Screening of point defects in crystals that contain nitrogen by change in volume per atom

The task is to find which of 14 point defects in crystals that contain nitrogen has a change in volume per atom of 2.4 %, within 0.2 %. The change in volume per atom is calculated for one candidate at a time with PBEsol in Quantum ESPRESSO.

From previous calculations, the following values of the distance to the site's neighbours are known for the candidates.

| candidate | crystal structure | defect | mean distance to neighbours (Å) |
|---|---|---|---|
| Hf2TiN3 | Immm | O-doped, cell of 30 atoms | 2.2786 |
| Ti5NbN6 | P-3m1 | 16.7% C | 2.1336 |
| ScInN2 | R-3m | 25% C | 2.3701 |
| Hf6C5N | C2/m | 8.33% Zr | 2.3095 |
| ZrNbN2 | Pmma | 6.25% O | 2.2700 |
| HfNbCN | R3m | Si-doped, +1.5% biaxial strain in the (0001) plane, cell of 28 atoms | 2.4499 |
| WMoN2 | P3m1 | In-doped, cell of 32 atoms | 2.2665 |
| ZrHf2CN2 | I4mm | 10% Ti | 2.2502 |
| Zr2Hf3N5 | R-3m | 20% Cl | 2.8262 |
| HfTiCN | Pm | 25% Cl | 2.3916 |
| ScAl3N4 | P3m1 | Pb-doped, cell of 32 atoms | 2.2525 |
| NbW2CN2 | Amm2 | 25% O | 2.2391 |
| LiZnN | half-Heusler | Cd-doped, cell of 48 atoms | 2.2845 |
| Ga5InN6 | R3 | 20% Zn | 1.9928 |

Earlier results for point defects in crystals that contain nitrogen show that those with a larger distance to the site's neighbours mostly have a larger change in volume per atom. This trend guides the choice of candidates here. For O-doped Hf2TiN3, the first candidate, the calculation gave 0.0 %. The value lies below the target. The next calculation was for HfTiCN with 25% Cl, which has a larger distance to the site's neighbours (2.3916 Å), and the result was 5.4 %. Drawing a straight line through the previous two results pointed to a distance to the site's neighbours of about 2.3288 Å. Among those left, Hf6C5N with 8.33% Zr (2.3095 Å) was closest. Its result was 0.3 %. The straight line through the two latest results met the target at a distance to the site's neighbours of about 2.3433 Å, and ScInN2 with 25% C, at 2.3701 Å, was the nearest candidate left. It gave 2.3 %. This identifies the crystal in question, and no further candidates were examined.